The goal is a band gap of 1.516 eV, within 0.070 eV. We test 11 crystals that contain selenium one by one, using vdW-DF-cx in SIESTA. The formation energy of the candidates, from earlier calculations, is listed below.

| candidate | formation energy (eV/atom) |
|---|---|
| InBiSeO2 (I4mm) | -1.0478 |
| Cs2Y2Hg2Se5S (Amm2) | -1.4739 |
| Cs2Y2Hg2Se3S3 (Cm) | -1.5235 |
| In2TeSe (Fmmm) | -0.3830 |
| MgZnSe2 (P3m1) | -0.9445 |
| Cu2ZnSnSe4 (I-42m) | -0.2884 |
| Na5InSe4 (P2_1/m) | -1.0610 |
| Sb2Se3 (R-3m) | -0.2971 |
| W3SnSe4S4 (Pmm2) | -0.4900 |
| Ba3SeO2 (I4/mmm) | -2.4430 |
| Ga3InTe2Se2 (P3m1) | -0.4225 |

Earlier results for crystals that contain selenium show that a higher formation energy mostly goes with a smaller band gap. This guides the choice. First, W3SnSe4S4: the band gap is 0.000 eV. Since this is too low, a crystal with a lower formation energy is taken next: Cs2Y2Hg2Se3S3, with a formation energy of -1.5235 eV/atom, which gives 1.735 eV. A linear estimate from the last two results points to a formation energy near -1.3930 eV/atom. The closest remaining candidate is Cs2Y2Hg2Se5S (-1.4739 eV/atom). Its result is 1.600 eV. Since the value is too high, we try Na5InSe4. Its formation energy of -1.0610 eV/atom is higher. The result is 1.475 eV. The target is met by Na5InSe4, at 1.475 eV. In total, we made four runs.